# Adjustment of biaxial strain in the (0001) plane to obtain a given density in Ti4Co7Si3Ge3 (R3m)

The search described here concerns the biaxial strain in the (0001) plane at which the density of Ti4Co7Si3Ge3 (R3m) attains 7.12 g/cm³, allowing a deviation of 0.01 g/cm³. It relies on calculations with PET-OMat-S, run in UPET 0.3.1. Only the settings -3, -2, -1 and 0 % are accessible to calculation.

The first run, at 0 %, gives 6.92 g/cm³.

The result so far is too low. The relation that stretching a crystal usually lowers its density determines the side on which the search continues, and the calculation at -2 % yields 7.12 g/cm³.

With this result the target of 7.12 g/cm³ is met within the tolerance, and the search is complete.